The aim here is to find the pressure at which AlGa2AsN4 (P-4m2) has a lattice parameter c of 9.2383 Å, to within 0.0060 Å. The runs were done with PBEsol in Quantum ESPRESSO 7.5. Calculations are available only at the following settings: 0, 3, 6, 9 and 12 GPa.

The first run, at 6 GPa, gives 9.2931 Å. The value so far is too high. Since pressure usually shortens the lattice parameters, the next setting to try is 9 GPa, which gives 9.2629 Å. From the last two runs, a linear estimate places the target at about 11.4 GPa. At 12 GPa, the closest available setting, the result is 9.2368 Å. This is within the tolerance of the target, so the search stops here after three runs.